Tuning the band gap of BN (zinc blende) by biaxial strain in the (110) plane

Goal: a band gap of 4.086 eV (within 0.010 eV) for BN (zinc blende), reached by changing the biaxial strain in the (110) plane. Calculations were done with PBEsol in VASP 6.6.1. Calculations could be set up at 0, +1, +2 and +3 % and at no other settings.

The first run, at 0 %, gave 4.283 eV. After the first run at the end of the range gave too high a value, the only settings left were on one side of it. We ran +1 % next. The result was 4.177 eV. Following a straight line through the last two points, the target should be reached near +1.9 %. We used +2 %, the nearest available setting, and obtained 4.081 eV. It lay within the tolerance, and the search stopped there.

The following table lists the runs in the order in which they were done.

| strain (%) | band gap (eV) |
|---|---|
| 0 | 4.283 |
| 1 | 4.177 |
| 2 | 4.081 |